Dependence of the band gap of NaBiS2 (R-3m) on thickness of a film with (11-20) faces

The task is to locate the thickness of a film with (11-20) faces for which the band gap of NaBiS2 (R-3m) equals 1.77 eV, with a tolerance of 0.04 eV. All runs use PBEsol in VASP. Because the runs were restricted to 4, 8, 12 and 16.1 Å, intermediate settings are not considered here.

For the first run, at 12 Å, the value obtained is 1.60 eV.
Because the value falls short of the target and one run gives no direction, the next calculation is made at 8 Å, with the result 1.80 eV.
The result is close enough to the target value of 1.77 eV, so the search ends after two runs.